Looking through crystals that contain bismuth for a set density of states near the Fermi level

Here are 10 crystals that contain bismuth. We want one whose density of states near the Fermi level comes to 1.01 states/eV per atom, within 0.03 states/eV per atom. Candidates are calculated one after another with vdW-DF-cx in Quantum ESPRESSO. Before these calculations, the structures had already been relaxed with PBE+D3(BJ).

Each candidate comes with a known mean atomic mass:

| candidate | structure | mean atomic mass (u) |
|---|---|---|
| AlPd3Bi2I2 | I-4m2 | 127.25 |
| InBi | P4/nmm | 161.90 |
| AlPd3Bi2Br2 | I-4m2 | 115.50 |
| BiSe2 | P6_3/mmc | 122.31 |
| AuBiNF | P3m1 | 109.74 |
| BiI | P6_3/mmc | 167.94 |
| BiSbI4Cl4 | Pmmm | 98.01 |
| BiI | zinc blende | 167.94 |
| InBiNF | P3m1 | 89.20 |
| NbBiC2 | P6_3mc | 81.48 |

Past calculations on crystals that contain bismuth point to a trend. A higher mean atomic mass mostly comes with a higher density of states near the Fermi level. This guides the choice of candidates. The first candidate is NbBiC2. Its density of states near the Fermi level comes out at 0.19 states/eV per atom. That is too low, so the next candidate should have a higher mean atomic mass. The choice is InBi, whose mean atomic mass is 161.90 u. It gives 0.26 states/eV per atom. The result is too low. The next pick is BiI (P6_3/mmc), with a higher mean atomic mass of 167.94 u. It returns 1.02 states/eV per atom. This crystal is the one the search was looking for.